**Tuning the mean nearest-neighbour distance of Zr5HfC6 (C2/m) by biaxial strain in the (100) plane**

Exercise: at which biaxial strain in the (100) plane does the mean nearest-neighbour distance of Zr5HfC6 (C2/m) reach 2.3295 Å, within 0.0020 Å? Calculations with PBEsol in GPAW answer this. We may compute the crystal at 0, +0.75, +1.5 and +2.25 % and at no other setting.

Run 1, at 0 %, gives 2.3244 Å. So far the result is too low, and stretching a crystal usually moves its atoms apart. This points to +1.5 %, which gives 2.3405 Å. A straight line through the last two runs reaches the target at about +0.48 %. The nearest available setting is +0.75 %, which gives 2.3325 Å. Result: no setting found. The neighbours 0 % and +0.75 % bracket 2.3295 Å, both outside the tolerance, and +0.75 % comes closer, at 2.3325 Å. Interpolating linearly, 2.3295 Å would be reached at about +0.47 %.